## A target ionisation energy among films with (010) faces

Target: an ionisation energy of 5.78 eV, within 0.10 eV, among 15 films with (010) faces. Candidates were calculated one by one with PBE in GPAW.

Previous calculations provide the band gap for every candidate, listed below.

<table>
<tr><th>candidate</th><th>crystal structure</th><th>film</th><th>band gap (eV)</th></tr>
<tr><td>ZnCd2Te2S(010)</td><td>Cm</td><td>4.4 Å</td><td>2.34</td></tr>
<tr><td>MgZnO2(010)</td><td>Cm</td><td>8.3 Å</td><td>2.08</td></tr>
<tr><td>Pb3TeSeS(010)</td><td>Imm2</td><td>9.5 Å</td><td>0.81</td></tr>
<tr><td>Ti2N2O(010)</td><td>Cc</td><td>7.7 Å</td><td>1.73</td></tr>
<tr><td>Al3SbAsP(010)</td><td>Imm2</td><td>4.1 Å</td><td>1.37</td></tr>
<tr><td>Ge2Sn2Te3Se(010)</td><td>Cm</td><td>6.5 Å</td><td>0.64</td></tr>
<tr><td>Al2GaIn2As5(010)</td><td>Cm</td><td>4.2 Å</td><td>1.72</td></tr>
<tr><td>LuSc2N3(010)</td><td>Immm</td><td>4.6 Å</td><td>0.49</td></tr>
<tr><td>Ga2Se3(010)</td><td>Cc</td><td>18.0 Å</td><td>1.21</td></tr>
<tr><td>GeSe2(010)</td><td>Fdd2</td><td>16.1 Å</td><td>1.05</td></tr>
<tr><td>Si3Ge4Sn2C(010)</td><td>Cm</td><td>3.9 Å</td><td>0.66</td></tr>
<tr><td>Na4VSbAs4(010)</td><td>I222</td><td>7.0 Å</td><td>0.29</td></tr>
<tr><td>B2AsN(010)</td><td>C2/m</td><td>6.5 Å</td><td>0.31</td></tr>
<tr><td>ZrHf3O8(010)</td><td>Cmmm</td><td>10.4 Å</td><td>2.75</td></tr>
<tr><td>AlGaIn2Sb4(010)</td><td>Cm</td><td>4.5 Å</td><td>1.11</td></tr>
</table>

Earlier results for films with (010) faces suggest that the ionisation energy is mostly higher where the band gap is larger, and the search uses this as a guide.

For LuSc2N3(010), the first candidate, the ionisation energy is 3.14 eV. The value is too low, so the next candidate, ZrHf3O8(010), has a larger band gap (2.75 eV). It yields 6.94 eV. Linearly, the target should lie at a band gap of about 2.06 eV. The nearest remaining crystal is MgZnO2(010) (2.08 eV), which gives 5.73 eV. This crystal matches the target of 5.78 eV, and the search stops.